We looked for a crystal among 11 crystals that contain cadmium whose maximum zone-centre phonon frequency without LO shift is 321.5 cm⁻¹, with a tolerance of 20.0 cm⁻¹. Each candidate was calculated in turn with MACE-MPA-0+D3(BJ) in MACE 0.3.16.

From earlier calculations we already know the bulk modulus for every candidate. These values are shown here:

```
candidate,structure,bulk modulus (GPa)
MgZn2CdTe4,Pm,45.2
CdTe,wurtzite,38.1
MgZnCd2O4,P3m1,102.2
Zn2Be3Cd2Se7,R3m,64.6
InCdAgSe3,Cm,46.2
MgBeCd2Te4,Cm,46.2
Cd4HgTe5,Cm,38.6
MgZnCd2Se4,Cm,49.1
MgCdSeS,R3m,52.1
MgZnCd2Se4,P3m1,48.2
CdAg2SiTe4,I-42m,43.8
```

To pick candidates, we used a trend from earlier results for crystals that contain cadmium. There, a higher bulk modulus mostly comes with a higher maximum zone-centre phonon frequency without LO shift.

1. We started with CdTe, which gives 141.7 cm⁻¹.
2. Since this is too low, the next candidate should have a higher bulk modulus. We chose Zn2Be3Cd2Se7 (64.6 GPa) and got 548.5 cm⁻¹.
3. Drawing a straight line through the two latest results, we expect the target near a bulk modulus of 49.8 GPa. The closest remaining candidate is MgZnCd2Se4 (Cm) at 49.1 GPa, which gives 277.4 cm⁻¹.
4. Following a straight line through the last two points, the target should be at a bulk modulus of roughly 51.6 GPa. MgCdSeS (52.1 GPa) is the closest remaining candidate, and it gives 331.1 cm⁻¹.

Since this is within the tolerance of the target, we can stop here.